The question was at which biaxial strain in the (110) plane the in-plane stress of Al2Os (I4/mmm) reaches 3.43 GPa, to within 0.40 GPa. I've tried to answer it with PBEsol calculations in GPAW. The calculations can only be run at -1, -0.5, +0.5 and +1 %.

I started at +0.5 %, which gave 2.20 GPa. So far the value had come out too low. As more stretching needs more tensile stress, the sensible next step was +1 %, and that run gave 4.26 GPa. None of the available settings gets within the tolerance. The target of 3.43 GPa sits between the results for +0.5 % and +1 %, adjacent settings, and the better of them is +1 % with 4.26 GPa. A linear interpolation suggests the target would be reached at about +0.80 %.